For Ga2SeS (single layer), find the strain along a shortest lattice vector under uniaxial stress that gives a band gap of 1.84 eV, within 0.01 eV. Method PBE, program FLEUR MaX-R8.1. Settings other than -1, 0, +1 and +2 % cannot be run.

Run 1, at 0 %, gives 2.01 eV. The result is too high. To find the direction, a run at -1 % follows: 2.09 eV.

A straight line through the last two runs reaches the target near +2.1 %. The nearest available setting is +2 %, which gives 1.84 eV. The target of 1.84 eV is met within tolerance, so the search stops here.